The aim here is to find the share of Nb replaced by Ta at which Nb2Ge2BiSb (P4mm) has a lattice parameter c of 8.420 Å, give or take 0.004 Å, using calculations with PBE in CP2K. Any answer has to come from a short list, since runs are available at 0, 25, 50, 75 and 100 % and nowhere in between.

The opening run is made at 75 % and returns 8.363 Å.

The result lies below the target. To learn which way to move, we need a second point, so the next run is at 50 %. It comes out at 8.381 Å.

The direction was right but the step too short, so the next run goes further, to 25 %, and yields 8.404 Å.

The linear estimate from the two latest runs is about 8 %. Running at 0 %, the nearest possible setting, gives 8.422 Å.

That is within the tolerance, so the search stops here.